Which of 13 crystals that contain potassium has a band gap of 6.819 eV, within 0.200 eV? Candidates are run in turn with MS2 in VASP. The geometries were taken from a previous relaxation with r2SCAN.

Candidates and their known mean atomic masses:

```json
[
  {"candidate": "KAlMo2O8", "structure": "P-3m1", "mean atomic mass (u)": 32},
  {"candidate": "K2Bi4S7", "structure": "C2/c", "mean atomic mass (u)": 88},
  {"candidate": "KZr2BiO6", "structure": "P4/mmm", "mean atomic mass (u)": 53},
  {"candidate": "KNaBeF4", "structure": "P6_3", "mean atomic mass (u)": 21},
  {"candidate": "K2AgF4", "structure": "I4/mmm", "mean atomic mass (u)": 37},
  {"candidate": "Rb2KAsF6", "structure": "Fm-3m", "mean atomic mass (u)": 40},
  {"candidate": "K2PtCl6", "structure": "Fm-3m", "mean atomic mass (u)": 54},
  {"candidate": "K4NbVAg2S8", "structure": "F222", "mean atomic mass (u)": 48},
  {"candidate": "K2P4S7", "structure": "C2/c", "mean atomic mass (u)": 33},
  {"candidate": "K2TeI6", "structure": "Fm-3m", "mean atomic mass (u)": 107},
  {"candidate": "K5Cd2As3", "structure": "I4/mmm", "mean atomic mass (u)": 65},
  {"candidate": "K2TaBr6", "structure": "Fm-3m", "mean atomic mass (u)": 82},
  {"candidate": "K2VAgS4", "structure": "Fddd", "mean atomic mass (u)": 46}
]
```

The choice of candidates follows a trend seen earlier for crystals that contain potassium. Where the mean atomic mass is higher, the band gap is mostly smaller.

The first candidate is K2TeI6. Its band gap comes out as 1.390 eV. Too low. Moving to a lower mean atomic mass, K2AgF4 (37 u) is calculated and yields 0.000 eV. Against the rule of thumb, the result for K2AgF4 increased the distance to the target. Mean atomic mass does not account for everything, so further candidates are calculated. Since the result is below target, KNaBeF4 is chosen for its lower mean atomic mass of 21 u. It gives 6.694 eV. This crystal meets the target, and no further candidates need to be checked.